Problem: which of 14 crystals that contain molybdenum has a formation energy of -1.67 eV/atom within 0.04 eV/atom? The formation energy is calculated one candidate at a time with PBEsol in VASP 6.6.1. The mean atomic mass of each candidate, known beforehand, is given in the table.

\begin{tabular}{lr}
\hline
candidate & mean atomic mass (u) \\
\hline
Zr2HfTaMo2 (Imm2) & 122.3 \\
CoMo (CsCl type) & 77.4 \\
WMoB4 (P-3m1) & 53.8 \\
TaWMo2P4 (P-6m2) & 85.1 \\
W3MoS12 (P4) & 64.5 \\
CrMoSi2 (P2\_1) & 51.0 \\
Ta2HgMo (Heusler) & 164.6 \\
RuWMo2 (Heusler) & 119.2 \\
NiMo6S8 (R-3) & 59.4 \\
Zr2HfMoC4 (Cm) & 63.1 \\
AlW3MoS8 (R3m) & 71.6 \\
CaMo2As2 (I4/mmm) & 76.4 \\
NaMo2O4 (spinel) & 39.8 \\
MnFeMo4B4 (P4/m) & 53.8 \\
\hline
\end{tabular}

In earlier results for crystals that contain molybdenum, the formation energy mostly rises with the mean atomic mass: a higher mean atomic mass goes with a higher formation energy. The candidates are chosen accordingly.

The first run, on W3MoS12, yields -0.35 eV/atom.

The value is above the target, which calls for a lower mean atomic mass. NaMo2O4, at 39.8 u, gives -1.64 eV/atom.

This crystal is the one sought, and the search ends after two runs.